# Finding a target band gap among crystals of four elements

Goal: among 9 crystals of four elements, one with a band gap of 2.234 eV, within 0.200 eV. I run rSCAN in GPAW on the candidates one after the other. Earlier calculations give the following mean nearest-neighbour distances for the candidates:

```
candidate          mean nearest-neighbour distance (Å)
LaYGa2O6 (R32)                                  2.0444
GaIn2Sb2As (P3m1)                               2.6592
AlGaCu2O4 (P-3m1)                               1.8854
In4Sb2AsP (P3m1)                                2.6805
SrAl2B2O7 (R32)                                 1.5461
SrAl2B2Se7 (R32)                                2.1227
Ga4Sb2AsP (P3m1)                                2.4983
SrAl2B2S7 (R32)                                 1.9912
AlGaSbAs (P3m1)                                 2.5214
```

For crystals of four elements, earlier results suggest that when the mean nearest-neighbour distance is larger, the band gap is mostly smaller. That guides my next pick.

For SrAl2B2S7, the first candidate, the result is 2.792 eV.

To bring the value down I chose SrAl2B2Se7, whose mean nearest-neighbour distance of 2.1227 Å is larger. Its result is 2.245 eV.

Good enough: this crystal meets the target, and it took two runs.